Among 11 crystals that contain tellurium, one with a band gap of 3.59 eV, within 0.10 eV, is sought. Candidates are calculated one at a time with HSE06 in the unnamed code. Earlier calculations give the volume per atom of each candidate, as listed below.

| candidate | volume per atom (Å³) |
|---|---|
| SrTe (P6_3/mmc) | 46.35 |
| PbTe (rock salt) | 34.61 |
| BaTe (zinc blende) | 59.97 |
| SrTe (zinc blende) | 51.68 |
| Sn2TeS (P4/mmm) | 28.72 |
| MgTe (wurtzite) | 33.82 |
| PbTe (zinc blende) | 48.29 |
| BeTe (zinc blende) | 22.32 |
| SnTe (CsCl type) | 29.04 |
| BaTe (P6_3/mmc) | 54.08 |
| SrTe (rock salt) | 37.69 |

Earlier results for crystals that contain tellurium show that those with a larger volume per atom mostly have a larger band gap, and this guides the choice. First up is SrTe (P6_3/mmc), with a result of 2.91 eV. The value falls short, so the next candidate has a larger volume per atom: SrTe (zinc blende) (51.68 Å³), giving 3.56 eV. It is therefore the crystal that was sought, and no further candidates need checking.